**Tuning the Fermi velocity of Ru2AsS (Pmm2) through the pressure**

Which pressure brings the Fermi velocity of Ru2AsS (Pmm2) to 3.84 ×10⁵ m/s, within 0.01 ×10⁵ m/s? LDA calculations in the unnamed code give the answer. Calculations can be done at 0, 5, 10 and 15 GPa and at no other settings.

At 0 GPa, the first run gives 3.66 ×10⁵ m/s. The opening run took the outermost setting and fell short of the target. This leaves a single direction open. Moving to 5 GPa gives 3.78 ×10⁵ m/s.

The last step went the right way but not far enough, so the next run goes further, to 10 GPa: 3.84 ×10⁵ m/s. This is within tolerance of the target, so the search ends.